The pressure at which the lattice parameter a of CsInCl4 (P4_2/nmc) attains 6.7438 Å, within 0.0300 Å, was located by means of SevenNet-l3i5+D3(BJ) calculations in SevenNet. Runs are available at 0, 2, 4 and 8 GPa and at no other settings.

The first run was performed at 8 GPa and gave 6.5568 Å. It is known that pressure usually shortens the lattice parameters. With the current value too low, the search moved to 2 GPa, where the result was 6.8629 Å. From a linear estimate through the last two runs, the target should be reached at roughly 4.3 GPa. At 4 GPa, the closest accessible setting, the value was 6.7282 Å. The result is within the tolerance, and no further runs were needed. In total the search took three runs.